Finding the biaxial strain in the (001) plane that gives AlBAs2 (P-4m2) a chosen phonon-limited hole mobility at 300 K in the strained plane

The question is: what biaxial strain in the (001) plane brings the phonon-limited hole mobility at 300 K in the strained plane of AlBAs2 (P-4m2) to 977 cm²/(V s), to within 20 cm²/(V s)? The calculations use PBEsol in Quantum ESPRESSO 7.5. Mobilities combine HSE06 bands (VASP) with GGA electron–phonon couplings (Quantum ESPRESSO). The available settings are -1, 0, +1 and +2 %. Values between them cannot be run.

At 0 %, the first run gives 865 cm²/(V s). This is too low. One run does not show which direction to go, so a second run is made at +1 %. It gives 801 cm²/(V s).

The linear estimate from the last two runs is about -1.8 %. At -1 %, the nearest available setting, the result is 989 cm²/(V s). This lies within the tolerance around the target, and the search is complete after three runs.